Search among crystals that contain germanium for a target minimum direct gap

Target: a minimum direct gap of 0.5 eV, within 0.1 eV. Candidates: 12 crystals that contain germanium. Each is calculated in turn with rSCAN in VASP 6.6.1. The crystal structures had been relaxed with r2SCAN before these calculations.

The following table gives each candidate with its mean atomic mass, known beforehand.

| candidate | mean atomic mass (u) |
|---|---|
| SiGe5N8 (R-3m) | 36 |
| HfIn4Si2GeO14 (Cm) | 45 |
| Sc2Ge2Te4Se (Cm) | 92 |
| ZnGeO2 (Cmmm) | 43 |
| Si4GeC5 (Imm2) | 25 |
| SiGe (Cm) | 50 |
| SiGeP2O (P2_1) | 36 |
| Ge2BiSbTe5 (Cm) | 124 |
| Si14GeSn (P-4m2) | 37 |
| ZnCdGe4O10 (Amm2) | 39 |
| ScGe2SbTe5 (Cm) | 106 |
| Sc4GeO8 (C2/m) | 29 |

Guide for the search: earlier results for crystals that contain germanium. In these, the minimum direct gap is mostly smaller where the mean atomic mass is higher.

First, SiGe is tried. Its minimum direct gap is 1.2 eV. Since the value is too high, Sc2Ge2Te4Se follows. Its mean atomic mass of 92 u is higher. The calculation gives 1.2 eV. The last result is too high. A crystal with a higher mean atomic mass is next. This is ScGe2SbTe5, with a mean atomic mass of 106 u. It gives 0.5 eV. This crystal matches the target of 0.5 eV. The search is complete after three runs.